# Target density of states near the Fermi level: a search among films that contain titanium

The question is which of 9 films that contain titanium has a density of states near the Fermi level of 0.440 states/eV per atom, within 0.030 states/eV per atom. We calculate the density of states near the Fermi level one candidate at a time with PBEsol in VASP. The mean nearest-neighbour distance for each candidate is already known from earlier calculations:

| candidate | crystal structure | film | mean nearest-neighbour distance (Å) |
|---|---|---|---|
| TiAu2(100) | I4/mmm | 6.8 Å | 2.6909 |
| TiTaSi4(110) | F222 | 8.3 Å | 2.5067 |
| TiTaNi2Si4(001) | – | 10 Å, Ta at the surface | 2.3513 |
| Ti5MoN6(100) | C2/m | 13.4 Å | 2.0567 |
| TiAl2Ni3(11-20) | P-3m1 | 4.1 Å | 2.4051 |
| TiPt(100) | Pmma | 6.9 Å | 2.6587 |
| HfTiSi2(110) | Pmc2_1 | 9.0 Å | 2.4867 |
| TiNiSi2(001) | Pmmn | 4.8 Å | 2.3542 |
| TiCd(100) | P4/nmm | 7.2 Å | 2.7508 |

Within films that contain titanium, the density of states near the Fermi level is mostly higher when the mean nearest-neighbour distance is larger, based on earlier results. We lean on that here.

Our first run is on TiTaSi4(110), which gives 0.545 states/eV per atom.

Above target, so on to TiAl2Ni3(11-20), where the mean nearest-neighbour distance is smaller (2.4051 Å). It gives 0.711 states/eV per atom.

The result for TiAl2Ni3(11-20) moved away from the target, against the rule of thumb, so mean nearest-neighbour distance is clearly not the whole story. We carry on. Since the value is too high, we try TiTaNi2Si4(001), which has a smaller mean nearest-neighbour distance of 2.3513 Å. Result: 0.638 states/eV per atom.

That is too high, so we move to a crystal with a smaller mean nearest-neighbour distance: Ti5MoN6(100), at 2.0567 Å. It gives 0.448 states/eV per atom.

That matches the target of 0.440 states/eV per atom, and the search ends with this crystal.